Which of the crystals that contain chlorine has the desired effective hole mass?

The task is to find, among 10 crystals that contain chlorine, a crystal with an effective hole mass of 0.810 mₑ, give or take 0.060 mₑ. Calculations with PBEsol, carried out in Quantum ESPRESSO 7.5, are made for one candidate after another.

The band gap of every candidate is already known from earlier calculations, as the following table shows.

\begin{tabular}{lrr}
\hline
candidate & structure & band gap (eV) \\
\hline
Ba2Cl3F & Pn-3m & 5.5 \\
Cs2Pb2Br3Cl3 & P-4m2 & 1.6 \\
Li5PS4Cl2 & Amm2 & 2.6 \\
Mg4PNCl2 & I-4m2 & 1.6 \\
Li2Ag2BrCl3 & R3m & 2.3 \\
CsSr2AsCl2 & P-6m2 & 0.5 \\
Rb4HCl3 & I4/mmm & 3.3 \\
CsRbGe2Cl6 & P4/mmm & 0.5 \\
Rb4ICl3 & Pm-3m & 4.3 \\
K2MgCl2F2 & I4/mmm & 5.0 \\
\hline
\end{tabular}

Among crystals that contain chlorine, a larger band gap has mostly gone together with a larger effective hole mass in earlier results, and the search uses this to decide which candidate to try.

Taking K2MgCl2F2 first, we obtain 1.641 mₑ.

Because the last value is too high, the next candidate should have a smaller band gap. Li5PS4Cl2, at 2.6 eV, is chosen and yields 1.360 mₑ.

That result is too high, so a crystal with a smaller band gap comes next: Mg4PNCl2, whose band gap is 1.6 eV. It gives 0.834 mₑ.

With that, the search is over, since this crystal matches the target within the tolerance after three runs.